Goal: find, among 11 crystals of three elements, one with a band gap of 1.8 eV (±0.1 eV). Each candidate is calculated in turn with PBE in CP2K. The structures were relaxed with PBEsol beforehand. Known mean atomic mass of each candidate:

```
candidate  structure  mean atomic mass (u)
FeNi3B4           Cm                    34
NaNbO3           R3c                    33
Si6SnC7          R3m                    27
Pd2SiGe       P4/mmm                    78
TiSiO4          P6_3                    23
Cd3Te2Se          Cm                   112
Sn2CO6          C222                    38
NiSbS          P2_13                    71
Nb5Al2C3        R-3m                    55
BaNi2As2      I4/mmm                    81
Al5Ga3N8          Pm                    29
```

Among crystals of three elements, those with a higher mean atomic mass have mostly had a smaller band gap in earlier results. That guides which candidate to try. Pd2SiGe goes first and gives a band gap of 0.0 eV. As the value fell short of the target, Sn2CO6, whose mean atomic mass is lower at 38 u, was calculated next and gave 1.9 eV. It matches 1.8 eV, which ends the search after two runs.